### Picking a crystal with a set elastic constant C11 from crystals of space group P6/mmm

The question is which of 10 crystals of space group P6/mmm has an elastic constant C11 of 371.12 GPa, within 10.00 GPa. To answer it, the elastic constant C11 is calculated with PET-MAD-S 1.6 in UPET, one candidate after the other. The table lists the volume per atom of each candidate, taken from earlier calculations.

| candidate | volume per atom (Å³) |
|---|---|
| Zr3NbB8 | 10.02 |
| Nb4Al3 | 16.72 |
| NbAl2 | 16.06 |
| Sc2Zr2Al3 | 20.10 |
| NbB2 | 9.32 |
| NbGa2 | 15.84 |
| WO3 | 14.91 |
| YGa2 | 20.69 |
| HfB2 | 9.78 |
| BaSb2 | 36.71 |

Among crystals of space group P6/mmm, a larger volume per atom mostly goes with a lower elastic constant C11, according to earlier results. The search uses this to choose the next candidate. The search begins with Zr3NbB8. Its elastic constant C11 is 437.30 GPa. Too high. A larger volume per atom should help, so NbGa2 (15.84 Å³) comes next and yields 124.53 GPa. This is too low, so a crystal with a smaller volume per atom is tried next: WO3, whose volume per atom is 14.91 Å³. It gives 365.19 GPa. With this result, the search has found its crystal after three runs.